This record asks which of 10 sheets that contain sulfur has an electron affinity of 3.972 eV, to within 0.050 eV. The electron affinity is calculated for one candidate at a time with PBE in CP2K. Structures were taken as relaxed with PBE+D3(BJ) prior to the calculations reported here. The candidates and their band gaps, as obtained in earlier calculations, are as follows:

```
candidate,form,band gap (eV)
Hf2TiSnS8,single layer,0.67
ZrHf3Se7S,2 layers,0.44
NbS2Cl2,single layer,1.63
WS2,"parallel, S over S",1.70
ZrHfS4,single layer,1.13
ZrHf2SeS5,single layer,0.97
Hf4PtSe2S8,single layer,0.91
PtSn2Se4S2,single layer,1.07
PtSnS4,single layer,1.31
WS3,2 layers,1.08
```

For sheets that contain sulfur, earlier results link a larger band gap to a smaller electron affinity in most cases, so candidates were chosen with this in mind. The first candidate is Hf2TiSnS8, with an electron affinity of 5.927 eV. With the result too high, the next choice is NbS2Cl2, which has a larger band gap (1.63 eV). The calculation gives 3.992 eV. The result lies within the tolerance, which makes this the crystal being looked for.